Target: a maximum zone-centre phonon frequency without LO shift of 1181 cm⁻¹, within 20 cm⁻¹. Candidates: 12 crystals of space group Pmn2_1. Method: SevenNet-l3i5 in SevenNet 0.13.0, one crystal per run.

For each candidate the mean atomic mass is known in advance. The values are as follows.

| candidate | mean atomic mass (u) |
|---|---|
| Pd2SiGe | 78.4 |
| Ni2SiGe | 54.5 |
| CoPtB2 | 68.9 |
| InAlN2 | 42.5 |
| Ti2NiPtSi2 | 67.6 |
| CoNiSiGe | 54.6 |
| CuAgAs2S2 | 64.2 |
| Pt2SiGe | 122.7 |
| NiIrSiGe | 87.9 |
| ZnSiO3 | 28.3 |
| MnCo2WP2 | 69.8 |
| NiPtSiGe | 88.6 |

For crystals of space group Pmn2_1, previous results indicate that the maximum zone-centre phonon frequency without LO shift mostly falls as the mean atomic mass rises: a higher mean atomic mass tends to mean a lower maximum zone-centre phonon frequency without LO shift. The choice of candidate follows this trend.

Run 1: NiIrSiGe, giving 309 cm⁻¹. To bring the value up toward the target, we try a lower mean atomic mass. ZnSiO3, at 28.3 u, gives 1186 cm⁻¹. This crystal meets the target of 1181 cm⁻¹ within the tolerance, so it is the one we were looking for, found after two runs.